### Finding the biaxial strain in the (0001) plane that gives ScGaIn2O6 (R3) the right band gap

The aim here is to find the biaxial strain in the (0001) plane at which the band gap of ScGaIn2O6 (R3) reaches 2.33 eV, within 0.03 eV. Calculations with PBEsol in SIESTA 5.4.2 provide the answer. Runs are available at -3, -1.5, 0, +1.5 and +3 % and at no other settings.

Starting at 0 %, the calculation returns 2.22 eV. This result is below the target, and one run alone cannot show which way the setting should move, so the next run is made at +3 %, giving 1.90 eV. Fitting a straight line to the last two points puts the target near -1.0 %. At -1.5 %, the nearest setting available, the result is 2.34 eV. The result of 2.34 eV at -1.5 % lies within the tolerance, so the search stops here.